# Finding the biaxial strain in the (001) plane at which PbTiO3 (I4/m) reaches the wanted band gap

The task is to find the biaxial strain in the (001) plane giving PbTiO3 (I4/m) a band gap of 2.25 eV, to within 0.01 eV. Runs are done with PBEsol in VASP. Runs are possible only at 0, +0.75, +1.5 and +2.25 %.

The first run, at 0 %, gives 2.18 eV. Result of the first run: too low, at the end of the range of settings. The search therefore continues on the one remaining side, with +1.5 %, which gives 2.25 eV. The result meets the target of 2.25 eV within tolerance, and the search is complete.